# Tuning the density of ZnNi3C (Pm-3m) through the biaxial strain in the (001) plane

Using Quantum ESPRESSO 7.5 and PBE, we look for the biaxial strain in the (001) plane at which the calculated density of ZnNi3C (Pm-3m) equals 7.868 g/cm³, allowing a deviation of 0.020 g/cm³. The set of possible settings is fixed: runs can be made at 0, +1, +2 and +3 %, but not at any other value.

At +1 %, where we start, the calculation gives 7.755 g/cm³. Our current result is too low, and we know that stretching a crystal usually lowers its density. This tells us which side of the range to search, and the next run, with 0 %, gives 7.862 g/cm³. This result is within the tolerance, which completes the search.